The task is to identify, among 10 films that contain tin, one with an electron affinity of 3.88 eV within 0.03 eV. Calculations with PBEsol in the unnamed plane-wave code are carried out for one candidate at a time.

The table below records the mean nearest-neighbour distance of the candidates, taken from earlier calculations.

| candidate | crystal structure | film | mean nearest-neighbour distance (Å) |
|---|---|---|---|
| ZnSnTeSe(11-20) | R3m | 6.1 Å | 2.589 |
| GeSn4Te2S3(010) | R3m | 6.2 Å | 2.616 |
| GeSn5C4(11-20) | R3m | 3.7 Å | 2.117 |
| Si3Ge2SnC2(11-20) | P3m1 | 9.0 Å | 2.084 |
| CdSnO3(11-20) | R-3 | 11.0 Å | 2.069 |
| GeSnTeSe(11-20) | R3m | 8.4 Å | 2.679 |
| GeSn3C2(11-20) | P3m1 | 7.5 Å | 2.227 |
| Sn3Te2S(10-10) | P-3m1 | 7.5 Å | 2.800 |
| MgSn2Pb2Se5(010) | Imm2 | 12.0 Å | 2.763 |
| Mg2SnS3(10-10) | P-3m1 | 6.6 Å | 2.432 |

Among films that contain tin, earlier results indicate that a larger mean nearest-neighbour distance mostly goes with a smaller electron affinity. The selection of candidates is guided accordingly. The first candidate is Si3Ge2SnC2(11-20), whose electron affinity comes out as 4.62 eV. The result lies above the target. Accordingly, Mg2SnS3(10-10) was selected, whose mean nearest-neighbour distance of 2.432 Å is larger. Its calculation yielded 3.89 eV. As this agrees with the target of 3.88 eV, the crystal in question is the one sought, found after two runs.